### Finding a crystal with a given electron affinity among films that contain selenium

Our task is to find, among 8 films that contain selenium, a crystal with an electron affinity of 3.04 eV, within 0.04 eV. Each candidate is calculated in turn with HISS+SOC, using the unnamed code. The crystal structures used here had been relaxed beforehand with HSE06.

The following table summarises the band gap for all candidates, as obtained in earlier calculations.

| candidate | crystal structure | film | band gap (eV) |
|---|---|---|---|
| Bi2SeO6(110) | Ccce | 5.3 Å | 4.59 |
| Ag2SnTe2Se(010) | Cmc2_1 | 20.1 Å | 0.95 |
| Ag2SnSeS2(100) | Cmc2_1 | 12.2 Å | 2.27 |
| ScInSe2(11-20) | R3m | 7.6 Å | 1.35 |
| SrAgBiSe3(010) | P2_1/m | 4.2 Å | 2.36 |
| Mg2ZnSe2S(100) | Cmc2_1 | 18.5 Å | 3.97 |
| GaCdSbSe(11-20) | R3m | 10.8 Å | 1.85 |
| Zn4CdTeSe4(11-20) | R3m | 8.2 Å | 2.65 |

Our choice is guided by earlier results for films that contain selenium, in which a larger band gap mostly went along with a smaller electron affinity.

We start with ScInSe2(11-20), whose electron affinity comes out as 3.86 eV. This is too high, so a crystal with a larger band gap is chosen next: Mg2ZnSe2S(100), with a band gap of 3.97 eV. It gives 3.01 eV. With this result inside the tolerance, we have found the crystal we were looking for.